# Searching among crystals that contain cadmium for a chosen effective hole mass

This study searches among 11 crystals that contain cadmium for one with an effective hole mass of 0.36 mₑ, to within 0.02 mₑ, calculating candidates one by one with MS2 in VASP 6.6.1. The table below gives the band gap of each candidate, taken from earlier calculations.

| candidate | band gap (eV) |
|---|---|
| MgCdHg2SeS3 (Pm) | 0.6 |
| ZnCdSe2 (P-4m2) | 1.1 |
| CdZnS2 (P-4m2) | 1.8 |
| CsCdCl3 (cubic perovskite) | 2.2 |
| Mg3CdSeS3 (Amm2) | 2.4 |
| CdPbS2 (P-4m2) | 1.4 |
| MgCdTeSe (Pmm2) | 1.6 |
| Rb2CdCl4 (I4/mmm) | 3.7 |
| CdHgS2 (P-4m2) | 0.5 |
| Cd4Te2SeS (P3m1) | 0.5 |
| CdPbSe2 (P-4m2) | 1.0 |

Earlier results for crystals that contain cadmium show that those with a larger band gap mostly have a larger effective hole mass. This trend guides the choice of the next candidate. The first candidate is Mg3CdSeS3, and its effective hole mass comes out as 0.54 mₑ. Since the last result is too high, MgCdTeSe is chosen next for its smaller band gap of 1.6 eV. The calculation gives 0.35 mₑ. This is the crystal the search was looking for, so no further candidates need to be checked.